For Bi (R-3m), the question was at which pressure its mean nearest-neighbour distance would equal 3.0307 Å, to within 0.0020 Å. Runs with LDA in CP2K were made to answer it. Runs could be performed only at 0, 1, 2 and 4 GPa.

Starting at 0 GPa, the first result was 3.0395 Å. Because pressure usually brings the atoms closer together, and the value obtained so far was too high, the appropriate next setting was 2 GPa. It gave 3.0226 Å. A linear estimate from the last two runs put the target at about 1.0 GPa, so the next run was made at the nearest available setting, 1 GPa. It gave 3.0307 Å. The result lay within the tolerance of the target, so the search for 3.0307 Å was complete after three runs.